### Which of the crystals that contain sodium has the wanted formation energy

Among 10 crystals that contain sodium, the question is which has a formation energy of -1.577 eV/atom, within 0.080 eV/atom. To answer it, candidates are calculated in turn with PBE in VASP 6.6.1. The table below lists the volume per atom of each candidate, taken from earlier calculations.

| candidate | structure | volume per atom (Å³) |
|---|---|---|
| RbNa3F4 | Imma | 16.81 |
| Na6PbO5 | I4mm | 14.37 |
| Na2OsS4 | P-62m | 20.61 |
| NaSrGa6 | P4/mmm | 21.56 |
| Na2PdH2 | I4/mmm | 14.64 |
| NaAgAuAs | C2/m | 21.01 |
| Na7InO4 | Cmmm | 17.85 |
| CsNaCd8As6 | Pmmm | 27.62 |
| NaDyS2 | R-3m | 23.00 |
| NaLi7B4O10 | P1 | 9.78 |

Within crystals that contain sodium, the formation energy has mostly been higher where the volume per atom is larger, according to earlier results. This rule, limited to crystals that contain sodium, steers the choice of candidates. For RbNa3F4, the first candidate, the calculated formation energy is -2.570 eV/atom. Since the result lies below the target, we turn to a crystal with a larger volume per atom. This is NaDyS2, at 23.00 Å³, and it gives -1.791 eV/atom. That is too low, so the next candidate has a larger volume per atom: CsNaCd8As6, with 27.62 Å³. It gives -0.191 eV/atom. No crystal was found. Taken together, the computed values and the search rule indicate that the wanted volume per atom lies between 23.00 Å³ and 27.62 Å³. None of the candidates not yet computed falls there. Of the crystals computed, NaDyS2 came closest, with -1.791 eV/atom.